Finding the biaxial strain in the (11-20) plane that gives Mg2GeSnO6 (R3) a target mean nearest-neighbour distance

We look for the biaxial strain in the (11-20) plane at which Mg2GeSnO6 (R3) has a mean nearest-neighbour distance of 1.9770 Å, within 0.0009 Å, using MACE-MPA-0 calculations in MACE. Calculations are available only at the following settings: -2, -1, 0, +1 and +2 %.

We start at 0 % and obtain 1.9745 Å. The value so far is too low. Since stretching a crystal usually moves its atoms apart, the next run moves to +2 %, which gives 1.9814 Å. From the last two runs, a linear estimate gives about +0.7 %. The closest available setting, +1 %, yields 1.9791 Å. Between the neighbouring settings 0 % and +1 % the result passes the target value of 1.9770 Å, but neither lies within the tolerance. The best available setting is +1 %, which gives 1.9791 Å. Interpolating linearly puts the target at about +0.5 %.